The target is a maximum atomic spin moment of 0.345 μB for Al8Co3Ni2Cu3 (Pmm2), with an accepted deviation of 0.006 μB. The required pressure is found from a series of PBEsol calculations in VASP. Only the settings 0, 5, 10 and 20 GPa are available for runs.

The initial setting is 0 GPa, for which the calculation gives 0.403 μB.

Because the first run was placed at the end of the available range and its value was too high, the search is restricted to the settings on one side. The next run uses 5 GPa, and 0.374 μB is obtained.

From a linear estimate based on the last two results, the target is expected near 10.0 GPa. The closest setting that can be used is 10 GPa, where 0.346 μB is obtained.

This result is accepted as within the tolerance, and the search is concluded.

The table below lists each run described above, in the order of execution.

| pressure (GPa) | max. spin moment of an atom (μB) |
|---|---|
| 0 | 0.403 |
| 5 | 0.374 |
| 10 | 0.346 |